The task was to find which of 9 films with (11-20) faces has an electron affinity of 4.037 eV, within 0.040 eV. The electron affinity was calculated for one candidate at a time with LDA in CP2K 2026.2. Before these calculations, all structures were relaxed with r2SCAN. From earlier calculations, the band gap was available for every candidate:

```
candidate        crystal structure   film  band gap (eV)
AlInO3(11-20)                  R3m  9.7 Å           1.26
GaAgO2(11-20)                 R-3m  7.5 Å           0.64
AlGaAsP(11-20)                P3m1  5.9 Å           1.00
Zn2CdSe3(11-20)               P3m1  4.1 Å           2.21
GaAlP2(11-20)                 P3m1  7.7 Å           1.84
CdPbSeS(11-20)                 R3m  8.1 Å           1.37
In3P2N(11-20)                 P3m1  5.9 Å           0.46
GaInAsN(11-20)                 R3m  3.6 Å           1.34
ZnHg4Te5(11-20)                R3m  9.1 Å           0.94
```

Earlier results for films with (11-20) faces showed that those with a larger band gap mostly had a smaller electron affinity. This trend was used to choose the next candidate.

The first candidate was CdPbSeS(11-20), with an electron affinity of 3.668 eV. To bring the value up, a smaller band gap was needed. AlGaAsP(11-20), at 1.00 eV, was calculated and returned 4.612 eV. The last two results, joined by a straight line, indicated a band gap of roughly 1.23 eV. The next candidate was AlInO3(11-20) (1.26 eV), giving 4.741 eV. The result for AlInO3(11-20) moved away from the target, contrary to the rule of thumb, so the band gap was not all that counted. The search continued. To bring the value down, a larger band gap was needed. GaInAsN(11-20), at 1.34 eV, was calculated and returned 4.011 eV. This crystal matched the requirement, and the search ended after four runs.